### Which pressure gives WSe2 (R3m) the band gap we want?

Using PBEsol in PySCF, I look for the pressure at which the band gap of WSe2 (R3m) equals 0.72 eV, within 0.01 eV. All calculations start from structures relaxed with another method, PBE+D3(BJ). Keep in mind that the calculations cover just 0, 1, 2 and 3 GPa. Values in between were not computed.

My first run, at 0 GPa, gives 0.85 eV. Because the first setting was already the last one available in its direction, a value that is too high leaves me with one side to search. I pick 2 GPa and obtain 0.74 eV. I moved in the right direction but fell short, so the next run is at 3 GPa, further on. It gives 0.69 eV. The target of 0.72 eV falls between the results of the neighbouring settings 2 GPa and 3 GPa, and neither lies within the tolerance. So I end without a match and note 2 GPa as the closest, with 0.74 eV. Drawing a straight line between the two results, I estimate about 2.4 GPa.